The biaxial strain in the (0001) plane that brings HfSnS4 (P3m1) to a chosen density

At what biaxial strain in the (0001) plane does the density of HfSnS4 (P3m1) reach 5.15 g/cm³, within 0.01 g/cm³? Calculations with PBE+D3(BJ) in GPAW 26.7.0 answer the question. The calculations could be run only at -2, -1, 0, +1 and +2 %.

A first run at +1 % returns 5.22 g/cm³. The value stands too high at this point. Because stretching a crystal usually lowers its density, the right move is clear. The search goes to +2 %. There it finds 5.15 g/cm³. This result is close enough to the target of 5.15 g/cm³. The search is over after two runs.